**Finding the pressure that gives Ta2O5 (Pmm2) a chosen volume per atom**

At which pressure does the volume per atom of Ta2O5 (Pmm2) reach 11.72 Å³, within 0.05 Å³? We answer this with calculations using PET-OMat-S in UPET 0.3.1. Runs can be done at 0, 5, 10 and 20 GPa, and at no other setting.

Run 1 is at 5 GPa and gives 12.46 Å³. The next run uses 10 GPa and gives 12.18 Å³. This choice follows from two facts: the value so far is too high, and pressure lowers the volume per atom. A straight line through the last two runs reaches the target at about 18.2 GPa. The nearest available setting is 20 GPa, and it gives 11.71 Å³. No further runs are needed, because this value is within the tolerance. In total, the search took three runs.